This part of the data set asks at which biaxial strain in the (111) plane the density of LiMg2Pt (Heusler) reaches 6.27 g/cm³, within 0.01 g/cm³. The answer comes from calculations with PET-OMAD-S in UPET. The settings covered by the runs are -1, 0, +1 and +2 %. No other settings can be checked with this data.

At 0 %, the first calculation gives 6.47 g/cm³. We know that stretching a crystal usually lowers its density. With the value so far too high, the next run is placed at +1 %. It gives 6.37 g/cm³. A linear estimate from the last two runs gives about +2.0 %. The next run is therefore at +2 %, the nearest available setting, and the result is 6.27 g/cm³. This is within the tolerance, and the search ends after three runs.

For reference, every run mentioned so far is collected in the following table in the order it was carried out.

| strain (%) | density (g/cm³) |
|---|---|
| 0 | 6.47 |
| 1 | 6.37 |
| 2 | 6.27 |